Candidates: 13 crystals of 5 elements. Target formation energy: -1.9588 eV/atom, within 0.0900 eV/atom. Method: PBEsol in VASP, one candidate at a time.

Earlier calculations supply the mean nearest-neighbour distance for each candidate. The table below gives them.

```json
[
  {"candidate": "CsRbYTlCl6", "structure": "F-43m", "mean nearest-neighbour distance (Å)": 2.91},
  {"candidate": "YScSi3N4O3", "structure": "Cmm2", "mean nearest-neighbour distance (Å)": 1.78},
  {"candidate": "Ti2TaNbCu2Ru2", "structure": "Pmm2", "mean nearest-neighbour distance (Å)": 2.63},
  {"candidate": "BaSrZrPdO6", "structure": "F-43m", "mean nearest-neighbour distance (Å)": 2.16},
  {"candidate": "HfSiGeSnO8", "structure": "C2", "mean nearest-neighbour distance (Å)": 1.73},
  {"candidate": "GaAuHg2Se3S", "structure": "Cm", "mean nearest-neighbour distance (Å)": 2.44},
  {"candidate": "NaLi2TaSe3S", "structure": "Cm", "mean nearest-neighbour distance (Å)": 2.44},
  {"candidate": "Ti2Cr2CuAgS8", "structure": "Imm2", "mean nearest-neighbour distance (Å)": 2.32},
  {"candidate": "BaNaCeAsO6", "structure": "F-43m", "mean nearest-neighbour distance (Å)": 2.10},
  {"candidate": "Cd2CuAg3Sn2Se8", "structure": "C2", "mean nearest-neighbour distance (Å)": 2.53},
  {"candidate": "Sc2Al2GaInN6", "structure": "P4mm", "mean nearest-neighbour distance (Å)": 2.06},
  {"candidate": "Ga2In2SbAsP2", "structure": "P1", "mean nearest-neighbour distance (Å)": 2.46},
  {"candidate": "MgCdWGeO6", "structure": "R3", "mean nearest-neighbour distance (Å)": 1.95}
]
```

Among crystals of 5 elements, a larger mean nearest-neighbour distance mostly goes with a higher formation energy. Earlier results show this. The choice of candidate follows it. Candidate one is Cd2CuAg3Sn2Se8. Result: -0.3001 eV/atom. The result is too high. Next is MgCdWGeO6, with a smaller mean nearest-neighbour distance (1.95 Å). It gives -1.8838 eV/atom. This is the crystal sought. The search ends after two runs.